Target Debye temperature within crystals that contain sulfur

The question is which of 16 crystals that contain sulfur reaches a Debye temperature of 314 K, within 10 K. Candidates are calculated one after another using SevenNet-0 in SevenNet. Candidates with their known mean atomic mass:

| candidate | structure | mean atomic mass (u) |
|---|---|---|
| CdCu3S4 | P3m1 | 53.9 |
| MnZn4S5 | P6_3mc | 47.7 |
| Mg3Zn2CdSe3S3 | P31m | 54.1 |
| AlInS3 | P6_3/mmc | 47.6 |
| SnPb2S3 | P-3m1 | 104.9 |
| SrS2 | I4/mcm | 50.6 |
| Ca3GeS | Pm-3m | 45.0 |
| Hg2SeS | Cm | 128.1 |
| Mg3SO2 | P-3m1 | 22.8 |
| SrAgSCl | P4/nmm | 65.8 |
| Mg3Cd3SeS5 | Pmm2 | 54.1 |
| Mg5HgSe2S4 | P3m1 | 50.7 |
| Li2Ga2SO3 | Pc | 29.2 |
| ZnCd2TeSeS | Pmn2_1 | 88.1 |
| Al2TeSeS | Cc | 58.5 |
| Ba2Hf2SO5 | I4/mmm | 74.4 |

The choice follows earlier results for crystals that contain sulfur: those with a higher mean atomic mass mostly have a lower Debye temperature.

1. Li2Ga2SO3 is calculated first and gives 402 K.
2. Since the value is too high, SrS2 is tried next for its higher mean atomic mass of 50.6 u. It gives 239 K.
3. Following a straight line through the last two results, a mean atomic mass of about 40.8 u should fit. Ca3GeS, with 45.0 u, is the nearest remaining and gives 334 K.
4. The value lies above the target. A higher mean atomic mass is called for, and MnZn4S5, at 47.7 u, gives 309 K.

The search ends here, with this crystal as the answer.